The change in volume per atom of TiSiO4 (I4_1md) depends on the pressure. We look for the setting that gives -0.63 %, within 0.09 %. Each run uses PET-OMat-S in UPET. We can run the calculation only at 1.5, 3, 4.5 and 6 GPa.

At 3 GPa the calculation gives -1.30 %. The value is too low. One run does not show which way to go, so we try 6 GPa. It gives -2.49 %. The last two runs give a linear estimate of about 1.3 GPa. We choose 1.5 GPa, the closest setting, and find -0.66 %. The result is within the tolerance, so no further run is needed.